The aim here is to find the strain along [100] under uniaxial stress at which the volume per atom of Sr2In2O5 (Ima2) reaches 16.45 Å³, to within 0.01 Å³. This was done with calculations using PBE in CP2K. Because the available runs cover just -0.8, 0, +0.8 and +1.6 %, the question can only be answered to the resolution of these settings.

A first run was made at -0.8 %, and the result is 16.35 Å³. It is known that stretching a crystal usually gives it more volume. As the result up to this point was too low, this pointed towards +0.8 %, which gave 16.45 Å³. This is close enough to 16.45 Å³ to meet the tolerance, and so the search ended.